**Finding the biaxial strain in the (001) plane that gives TiCrCN (Cm) the mean nearest-neighbour distance we want**

We want the biaxial strain in the (001) plane at which the mean nearest-neighbour distance of TiCrCN (Cm) reaches 2.029 Å, within 0.001 Å, and we find it with MACE-MPA-0 calculations in MACE 0.3.16. The settings we can actually compute are -2.4, -1.2, 0, +1.2 and +2.4 %, and that is the full list.

We start at 0 % and get 2.015 Å. Right now we are too low. Here the physics helps: stretching a crystal usually moves its atoms apart. That points us to +1.2 %, which gives 2.022 Å. If we draw a straight line through the last two points, it reaches the target near +2.4 %. We run the closest available setting, +2.4 %, and get 2.029 Å. Close enough: the result sits within the tolerance, so the search ends here.